At which share of Cu replaced by Ni does the lattice parameter a of CuO (P4_2/mmc) reach 2.8461 Å, within 0.0050 Å? Calculations with r2SCAN in the unnamed plane-wave code answer this. Runs can be made at 0, 25, 50 and 100 % only.

At 100 %, the first result is 2.7891 Å.

A result that is too low at an extreme setting leaves settings on one side only. The search therefore continued with 50 %. This run gave 2.8438 Å.

The value is within the tolerance of the target, so the search stopped.